Search over pressure for a given volume per atom of ZrVSe2S2 (P-3m1)

Using VASP 6.6.1 with rev-vdW-DF2, a series of runs is made to locate the pressure at which the volume per atom of ZrVSe2S2 (P-3m1) matches 21.2 Å³ to within 0.1 Å³. Only the settings 0, 1, 2 and 3 GPa are available for these runs.

At 3 GPa, the starting point, the result is 19.7 Å³. The value so far is too low. Since pressure lowers the volume per atom, the next setting lies on the side this indicates, and 2 GPa gives 20.1 Å³. Fitting a straight line to the last two results puts the target at roughly -0.7 GPa. The closest setting that can be used is 0 GPa, and it gives 21.2 Å³. This falls within tolerance, so the search is complete after three runs.

For reference, the runs are summarised below in the sequence in which they were made.

```json
[
  {"pressure (GPa)": 3, "volume per atom (Å³)": 19.7},
  {"pressure (GPa)": 2, "volume per atom (Å³)": 20.1},
  {"pressure (GPa)": 0, "volume per atom (Å³)": 21.2}
]
```